The mean nearest-neighbour distance of 13 crystals that contain hafnium is computed candidate by candidate at the PBEsol level in VASP until a value of 2.27 Å within 0.02 Å is obtained.

The table below lists the previously known mean atomic mass of each candidate.

| candidate | structure | mean atomic mass (u) |
|---|---|---|
| Hf2VMn4W | R-3m | 101.4 |
| HfTa2Nb2N5 | R-3m | 79.6 |
| HfV3Si4 | Pm | 55.5 |
| Hf2NiIr | P4/mmm | 152.0 |
| Hf4C3N | R-3m | 95.5 |
| Zr3Hf3SN6O2 | Cm | 63.8 |
| HfTi3Se5O3 | Pmm2 | 63.7 |
| ZrHf2TiO8 | Cm | 52.0 |
| HfW2MoN4 | P-3m1 | 87.3 |
| ZrHfSnSe6 | P3m1 | 95.8 |
| ZrHf2TiNb2N6 | C2 | 63.8 |
| Zr2Hf2TeSe3S4 | P1 | 86.0 |
| HfPbN2 | P4/nmm | 103.4 |

For crystals that contain hafnium, it is known from earlier results that the mean nearest-neighbour distance is mostly larger where the mean atomic mass is higher. This relation is applied when candidates are chosen.

1. A value of 2.00 Å is obtained for ZrHf2TiO8, the first candidate.
2. Since this result is too low, a crystal with a higher mean atomic mass is selected next: HfTa2Nb2N5, with 79.6 u, which gives 2.19 Å.
3. Linear estimation based on the last two results indicates a mean atomic mass of roughly 91.2 u. The candidate nearest to this, HfW2MoN4 at 87.3 u, results in 2.18 Å.
4. Contrary to expectation, the result for HfW2MoN4 departs further from the target. The mean atomic mass thus provides only a partial guide, and the search goes on. As the result is too low, ZrHfSnSe6 is calculated next, its mean atomic mass of 95.8 u being higher. It yields 2.73 Å.
5. The result lies above the target, and the next candidate is therefore Hf4C3N, whose mean atomic mass is lower at 95.5 u. A value of 2.27 Å is obtained.

The target of 2.27 Å is thus met by this crystal, and no further candidates were examined.